# Volume per atom of NiPdGe2 (P2_1/m) as a function of biaxial strain in the (001) plane

For NiPdGe2 (P2_1/m), I searched for the biaxial strain in the (001) plane that gives a volume per atom of 13.93 Å³, within 0.03 Å³. The runs used LDA in VASP 6.6.1. The runs are limited to -3, -1.5, 0, +1.5 and +3 %.

I started at 0 %. That gives 14.17 Å³. Right now the value is too high. Since stretching a crystal usually gives it more volume, I moved to −3 %. The value there is 13.87 Å³. Since the target falls between −3 % and 0 %, I tried −1.5 %. That gives 14.02 Å³. I ran out of settings to try. The target of 13.93 Å³ is bracketed by −3 % and −1.5 %, which sit next to each other. Neither result is close enough. The best available is −3 %, at 13.87 Å³. Drawing a straight line between the two results, the target would fall at about −2.4 %.